To identify which of 16 germanium vacancies reaches a defect formation energy of 1.790 eV within 0.400 eV, the defect formation energy is calculated candidate by candidate with SevenNet-l3i5 as implemented in SevenNet. As a starting point, the outward shift of the neighbours of each candidate, as determined in earlier calculations, is shown below.

```json
[
  {"candidate": "SrGe2PbO6", "crystal structure": "P4/mmm", "defect": "Ge vacancy, cell of 29 atoms", "mean outward shift of neighbours (Å)": 0.3},
  {"candidate": "La4InGe4Sn", "crystal structure": "P4/m", "defect": "Ge vacancy, cell of 29 atoms", "mean outward shift of neighbours (Å)": 0.0},
  {"candidate": "TiGeO4", "crystal structure": "Cmmm", "defect": "Ge vacancy, cell of 23 atoms", "mean outward shift of neighbours (Å)": 0.2},
  {"candidate": "Ge3PbO8", "crystal structure": "Immm", "defect": "Ge vacancy (site 2 of 2), cell of 23 atoms", "mean outward shift of neighbours (Å)": 0.1},
  {"candidate": "Ge", "crystal structure": "P6_3/mmc", "defect": "Ge vacancy (site 2 of 2), cell of 31 atoms", "mean outward shift of neighbours (Å)": -0.4},
  {"candidate": "GeC", "crystal structure": "P6_3mc", "defect": "Ge vacancy (site 1 of 2), cell of 31 atoms", "mean outward shift of neighbours (Å)": 0.4},
  {"candidate": "Si11Ge", "crystal structure": "P-4m2", "defect": "Ge vacancy, cell of 47 atoms", "mean outward shift of neighbours (Å)": -0.3},
  {"candidate": "SiGe3N4O2", "crystal structure": "P1", "defect": "Ge vacancy (site 3 of 3), cell of 29 atoms", "mean outward shift of neighbours (Å)": 0.0},
  {"candidate": "Pt6SiGe2", "crystal structure": "P-62m", "defect": "Ge vacancy, cell of 26 atoms", "mean outward shift of neighbours (Å)": 0.0},
  {"candidate": "SiGeO4", "crystal structure": "Cmmm", "defect": "Ge vacancy, cell of 23 atoms", "mean outward shift of neighbours (Å)": 0.1},
  {"candidate": "Si5Ge3", "crystal structure": "P3m1", "defect": "Ge vacancy (site 3 of 3), cell of 31 atoms", "mean outward shift of neighbours (Å)": -0.3},
  {"candidate": "HfSiGe2O8", "crystal structure": "Cmmm", "defect": "Ge vacancy, cell of 23 atoms", "mean outward shift of neighbours (Å)": 0.2},
  {"candidate": "W2MoSi4Ge2", "crystal structure": "Fmm2", "defect": "Ge vacancy, cell of 26 atoms", "mean outward shift of neighbours (Å)": 0.0},
  {"candidate": "Ge2SiN4", "crystal structure": "P2_1/m", "defect": "Ge vacancy (site 2 of 2), cell of 27 atoms", "mean outward shift of neighbours (Å)": 0.1},
  {"candidate": "SiGeN2O", "crystal structure": "Cm", "defect": "Ge vacancy, −1.5% biaxial strain in the (001) plane, cell of 34 atoms", "mean outward shift of neighbours (Å)": 0.1},
  {"candidate": "Ge3Pb", "crystal structure": "P-4m2", "defect": "Ge vacancy (next to 2 Ge and 2 Pb), cell of 31 atoms", "mean outward shift of neighbours (Å)": -0.4}
]
```

For germanium vacancies, it is known from earlier results that the defect formation energy is mostly higher where the outward shift of the neighbours is larger. This relation served as a guide in the search. The search is begun with the Ge vacancy in Si5Ge3, giving 2.483 eV. This result is too high, so a crystal with a smaller outward shift of the neighbours is taken next: the Ge vacancy in Ge, with an outward shift of the neighbours of -0.4 Å. It gives 1.561 eV. The target of 1.790 eV is reached within the tolerance, and the search was completed after two runs with this crystal.